Which of 12 crystals that contain tellurium has a mean nearest-neighbour distance of 2.574 Å, within 0.020 Å? To find out, I calculated the mean nearest-neighbour distance with r2SCAN+D3(BJ) in VASP for one candidate after another.

For all candidates the mean atomic mass was known beforehand, as listed here.

| candidate | mean atomic mass (u) |
|---|---|
| As2Te3 (Pnma) | 106.53 |
| TaNbTe2S2 (P3m1) | 98.86 |
| W2TeSe2S (P3m1) | 114.21 |
| TeI2 (rutile) | 127.13 |
| GaInTe2 (P-6m2) | 109.94 |
| InSbTe3 (P2/m) | 123.88 |
| InSiTe3 (P-31m) | 105.14 |
| TaWTe2Se2 (P3m1) | 129.66 |
| ScSbTe2Se (P2_1/m) | 100.18 |
| TeO2 (rutile) | 53.20 |
| BiSbTe3 (C2/m) | 142.71 |
| BeTe (R-3m) | 68.31 |

The choice of candidates follows earlier results for crystals that contain tellurium: there, those whose mean atomic mass is higher mostly have a mean nearest-neighbour distance that is larger as well. The search began with TaWTe2Se2, which gave a mean nearest-neighbour distance of 2.630 Å. To bring the value down, I turned to a crystal with a lower mean atomic mass. That was InSbTe3, at 123.88 u, which gave 2.968 Å. The result for InSbTe3 moved away from the target, against the rule of thumb, so the mean atomic mass is not all that counts here. I carried on with the search regardless. Since the result was too high, the next candidate needed a lower mean atomic mass. I chose TaNbTe2S2, with 98.86 u, and got 2.578 Å. With this result within the tolerance, the search is over after three runs, and this is the crystal I was after.